### Which of the crystals of space group R3m that contain arsenic has the wanted maximum zone-centre phonon frequency without LO shift

Among 14 crystals of space group R3m that contain arsenic, we look for a maximum zone-centre phonon frequency without LO shift of 357.4 cm⁻¹, within 8.0 cm⁻¹. Calculations with PET-OMat-S+D3(BJ) in UPET 0.3.1 test the candidates one after another.

From earlier calculations, we already have the bulk modulus for each candidate:

```
candidate,bulk modulus (GPa)
GaAlAs2,69.85
SbAsTe2S,40.08
Al4GaAs4P,74.28
AlIn4Sb3As2,47.85
Mg2AsCl,29.85
Al4As3P,76.16
Mg2AsI,25.55
Mg2AsBr,29.05
Ga4In3As7,59.48
Al5As2P3,82.03
In2AsP,58.54
Ga4InSbAs4,58.80
Ga7Sb3As4,57.19
Al3In2AsP4,74.84
```

Earlier results for crystals of space group R3m that contain arsenic show a trend. Those with a higher bulk modulus mostly have a higher maximum zone-centre phonon frequency without LO shift. This guides the choice.

1. Candidate one is Mg2AsBr. Its calculated maximum zone-centre phonon frequency without LO shift is 340.1 cm⁻¹.
2. Too low. We move to a higher bulk modulus and pick SbAsTe2S (40.08 GPa). The result is 206.7 cm⁻¹.
3. For SbAsTe2S, the value went the wrong way. So bulk modulus alone does not decide the result. We continue. Since the value is too low, the search moves to a higher bulk modulus. Al4GaAs4P, with 74.28 GPa, gives 441.4 cm⁻¹.
4. A straight line through the last two results puts the target at a bulk modulus of about 62.04 GPa. Of those left, Ga4In3As7 comes nearest, at 59.48 GPa. It gives 260.0 cm⁻¹.
5. By a straight line through the last two points, the target needs a bulk modulus near 67.43 GPa. GaAlAs2 is closest, at 69.85 GPa, and gives 361.5 cm⁻¹.

The result matches 357.4 cm⁻¹ within the tolerance. The search among the crystals stops here.